# The mean nearest-neighbour distance of W2Mo5 (C2/m) as a function of pressure

We determine the pressure at which the mean nearest-neighbour distance of W2Mo5 (C2/m) reaches 2.712 Å, within 0.001 Å, using EAM calculations in LAMMPS 22 Jul 2025. Calculations are available only at 0, 2.5, 5 and 7.5 GPa.

Starting at 0 GPa, we obtain 2.728 Å. It is known that pressure usually brings the atoms closer together. As the result was too high, the search moved to 5 GPa and obtained 2.712 Å. The result meets the target of 2.712 Å within the tolerance, ending the search after two runs.